## Searching crystals of space group R3 for a target minimum optical phonon frequency

We look for a crystal with a minimum optical phonon frequency of 129 cm⁻¹, give or take 4 cm⁻¹, among 15 crystals of space group R3. Each candidate is calculated in turn with MACE-MPA-0 in MACE 0.3.16. Below are the candidates together with their known mean atomic mass.

```
candidate   mean atomic mass (u)
Pt4SbAs7                  118.88
Pd4Si3Ge                   72.82
AlCuSn2O6                  42.39
LaYAl2O6                   37.78
SrSc2SnO6                  39.22
Ni3PdSi4                   49.35
MnCo3Si3Pb                 65.40
Mg2TiGeSe6                 64.29
VAlNi2O6                   29.13
Ni4P3S5                    40.67
MgSc2HfO6                  38.87
LaRu2SbO6                  55.88
ZnGeBi2O6                  65.20
Sc2TiInO6                  34.86
TiNi4Si3                   45.86
```

In crystals of space group R3, as earlier results show, the minimum optical phonon frequency mostly decreases as the mean atomic mass becomes higher. This served as our guide in the search.

Our first candidate, Pd4Si3Ge, gives a minimum optical phonon frequency of 69 cm⁻¹.

The last result falls short, so we go to MgSc2HfO6, where the mean atomic mass is lower (38.87 u). The calculation gives 164 cm⁻¹.

A straight-line estimate through the latest two results gives a mean atomic mass of about 51.38 u. Of the candidates not yet calculated, Ni3PdSi4 lies nearest, at 49.35 u, and yields 111 cm⁻¹.

The next candidate is chosen with a straight line through the last two results, which meets the target at a mean atomic mass of about 45.79 u. This is closest to TiNi4Si3 (45.86 u), which gives 83 cm⁻¹.

Against expectation, TiNi4Si3 took us further from the target. The mean atomic mass is clearly not the only factor, so we keep searching. Since the value is too low, the next choice is Ni4P3S5, with a lower mean atomic mass of 40.67 u. Its result is 131 cm⁻¹.

This crystal is the one the search was after. Finding it took five runs in total.